To find which of 9 crystals that contain cadmium has an effective electron mass of 0.08 mₑ, within 0.01 mₑ, we run r2SCAN calculations in Quantum ESPRESSO on one candidate at a time. The structures used here come from an earlier relaxation with PBE, a different method.

We start from the minimum direct gap values of the candidates, which come from earlier calculations:

| candidate | structure | minimum direct gap (eV) |
|---|---|---|
| BaCdF4 | P4/mmm | 4.515 |
| Cd2HgS3 | P3m1 | 0.544 |
| MgZn2CdO4 | P3m1 | 0.796 |
| MgCd2S3 | P6_3mc | 1.933 |
| BaCd2P2 | P-3m1 | 1.023 |
| Zn2CdHgS4 | P3m1 | 0.940 |
| RbCdF3 | cubic perovskite | 5.051 |
| Mg2ZnCdO4 | Pm | 1.609 |
| MgZn2CdS4 | P3m1 | 2.034 |

In earlier results for crystals that contain cadmium, the effective electron mass mostly rises with the minimum direct gap, so a larger minimum direct gap points to a larger effective electron mass. This guides our choice. The calculation for MgCd2S3, the first candidate, gives 0.19 mₑ. The result is above the target, so we move to a smaller minimum direct gap. The crystal MgZn2CdO4, at 0.796 eV, gives 0.20 mₑ. The rule of thumb fails for MgZn2CdO4: its result moved away from the target. The minimum direct gap is not the whole story, so we go on. Since the value is too high, the next candidate has a smaller minimum direct gap: Cd2HgS3 with 0.544 eV, giving 0.07 mₑ. That matches 0.08 mₑ closely enough, and we have found our crystal.